The density of LaRu3Si2 (P6/mmm) as a function of biaxial strain in the (0001) plane

The aim is to find the biaxial strain in the (0001) plane that brings the density of LaRu3Si2 (P6/mmm) to 8.336 g/cm³, to within 0.006 g/cm³. Calculations use PBEsol in GPAW. Only the settings 0, +1.5, +3 and +4.5 % are available for runs.

The first run, at +3 %, gives 8.311 g/cm³. Next comes 0 %, chosen because stretching a crystal usually lowers its density and the value so far is too low. This run gives 8.419 g/cm³. The results at 0 % and +3 % enclose the target, so +1.5 % comes next and yields 8.334 g/cm³. The target of 8.336 g/cm³ is thus met within the tolerance after three runs. Exactly 8.336 g/cm³ should lie near +1.46 %, by interpolation between the runs.